### On the biaxial strain in the (0001) plane required for a given volume per atom in TiSnSeS3 (P3m1)

Using CP2K and LDA, a series of runs was performed on TiSnSeS3 (P3m1) to locate the biaxial strain in the (0001) plane at which its volume per atom equals 19.518 Å³ within 0.060 Å³. Only the following settings can be computed: -4.5, -3, -1.5 and 0 %.

The search begins at 0 %, where the result is 20.316 Å³. The result up to this point is too high. Given that stretching a crystal usually gives it more volume, the setting -1.5 % is taken next, and it gives 19.943 Å³.

From a linear estimate based on the last two runs, about -3.2 % is expected to give the target. The calculation is therefore run at -3 % and returns 19.554 Å³. This agrees with the target of 19.518 Å³ within the tolerance, and the search ends after three runs.